Calculations with PET-MAD-S 1.6+D3(BJ) in UPET are used to locate the biaxial strain in the (11-20) plane at which the volume per atom of Li3P (P6_3/mmc) reaches 13.9 Å³ to within 0.1 Å³. Runs are limited to -1, 0, +1 and +2 %, and no intermediate settings are available.

Starting at 0 %, we obtain 14.2 Å³.

Physically, stretching a crystal usually gives it more volume. As the value so far is too high, the next run was made with −1 %, which yields 13.9 Å³. The deviation from the target is now within the tolerance. In all, two runs were made.